The task is to find the biaxial strain in the (111) plane at which BaZrO3 (cubic perovskite) has a mean nearest-neighbour distance of 2.275 Å, to within 0.001 Å. Each run uses PET-MAD-S 1.6 in UPET. Runs can only be done at -1, 0, +1 and +2 %. Nothing in between is available.

A first run at +1 % gives a value of 2.282 Å. We know that stretching a crystal usually moves its atoms apart. With the value so far too high, the next setting to try is -1 %. It gives 2.262 Å. A straight line through the two latest runs crosses the target at about +0.3 %. The run at 0 %, nearest to this, gives 2.275 Å. That is close enough to the target of 2.275 Å, so the search stops here after three runs.